To find a formation energy of -0.6767 eV/atom within 0.0100 eV/atom among 10 crystals that contain mercury, we calculated the candidates one at a time with PBE in SIESTA 5.4.2. We already have the mean atomic mass for all candidates, as shown here:

```
candidate    structure  mean atomic mass (u)
HgPb3SeS3           Pm                124.67
Mg3HgTe4           R3m                 97.99
Hg6SeS5           C2/m                120.23
Hg2Pt2O7         Fd-3m                 82.12
ZnCdHg8S10        C222                105.16
Cd3Hg3Se2S4       P3m1                102.10
MgZn5Hg2Te8       P3m1                110.82
Be3HgS4             Cm                 44.48
Na3Hg2          P4/mbm                 94.03
CaHgAs        P6_3/mmc                105.20
```

For crystals that contain mercury, earlier results point to a rule: a higher mean atomic mass usually means a higher formation energy. That guides the choice of candidates.

Starting with ZnCdHg8S10, we get -0.5239 eV/atom.

Too high. We move to a lower mean atomic mass and try Hg2Pt2O7 (82.12 u), which gives -0.6742 eV/atom.

This is the crystal the search was after, found after two runs.